A target band gap for Bi2O3 (Fdd2): search over the biaxial strain in the (010) plane

The task is set for Bi2O3 (Fdd2). At which biaxial strain in the (010) plane does its band gap come to 1.54 eV, within 0.01 eV? Calculations with PBEsol in Quantum ESPRESSO are used to answer this. Calculations can be carried out at -1, 0, +1 and +2 %, and at no other settings.

At 0 %, a first value of 1.47 eV is obtained. The value is too low. Which way to go cannot be told from one run. A second run at +2 % gives 1.60 eV. The last two runs are joined by a straight line. It meets the target at about +1.1 %. At +1 %, the nearest setting, 1.54 eV is found. The result is close enough to 1.54 eV, and the search is complete.